Here the question is which of 14 crystals that contain aluminium gives a band gap of 0.53 eV. A deviation of 0.10 eV is allowed. The band gap is calculated candidate by candidate, using PBE in CP2K. The geometries were not relaxed in this step. They had been relaxed with PBEsol before. The mean atomic mass is already available for all candidates. The table gives it.

```
candidate             mean atomic mass (u)
TiAl2Ru (F-43m)                       50.7
Y2AlGaN4 (P3m1)                       41.3
AlGaPN (Pm)                           35.4
AlPtMo6 (Pm-3)                        99.7
AlGa4As5 (Imm2)                       68.0
Sc3AlInN5 (Imm2)                      34.7
Y2AlGa3In2O12 (R3)                    41.8
Al3Ga2InN6 (Cm)                       34.9
Al2Ni7Ge2 (P-6m2)                     55.5
ScAlGa2N4 (P3m1)                      33.4
AlGaIn2Sb2As2 (Fmm2)                  90.0
VAlSe3 (R32)                          63.0
AlCoPt (I4mm)                         93.7
Al5CoNi4 (P4/mmm)                     42.9
```

The choice is guided by earlier results. In crystals that contain aluminium, the mean atomic mass and the band gap mostly move in opposite directions. A higher mean atomic mass points to a smaller band gap. The search begins with Y2AlGa3In2O12. The band gap is 2.67 eV. The value is too high. The next crystal, AlGaIn2Sb2As2, has a higher mean atomic mass: 90.0 u. It gives 0.00 eV. The value is too low. The next crystal, AlGa4As5, has a lower mean atomic mass: 68.0 u. It gives 0.62 eV. This is the crystal we were looking for.